# Screening crystals of three elements for a given elastic constant C44

This search runs through 12 crystals of three elements one at a time, calculating the elastic constant C44 with MACE-MPA-0 in MACE, until one gives 63.5 GPa within 5.0 GPa. Previous calculations provide the following volume per atom for the candidates.

```
candidate  structure  volume per atom (Å³)
FeCoNi          P3m1                 11.31
CoPdGe      P6_3/mmc                 13.63
Ti3V2Ge3    P6_3/mcm                 15.19
HfTi5N6        P-6m2                  9.84
In3AgO2         R-3m                 22.07
Cd2As2O7       Fd-3m                 11.22
NiAu2Sn        F-43m                 17.34
Mg3ZnO4        Pm-3m                  9.79
Ti2CoMo       P4/mmm                 14.47
CuAu5Sn6       P-3m1                 23.11
Zr3Ta5C8        R-3m                 11.79
TaCrN2          R-3m                  9.55
```

Among crystals of three elements, a larger volume per atom has mostly gone with a lower elastic constant C44 in earlier results. The search uses this as a guide.

First, HfTi5N6 is calculated. Result: 132.4 GPa. The value is too high. The candidate Ti2CoMo has a larger volume per atom, 14.47 Å³, and its result is 34.1 GPa. A straight line through the last two results puts the target at a volume per atom of about 13.09 Å³. Of the remaining candidates, CoPdGe comes nearest (13.63 Å³) and gives 21.1 GPa. With CoPdGe, the value moved away from the target instead of toward it. The volume per atom is only a rough guide. The search proceeds. Since the value is below the target, the search moves to a smaller volume per atom. FeCoNi, at 11.31 Å³, yields 60.5 GPa. The search ends with this crystal.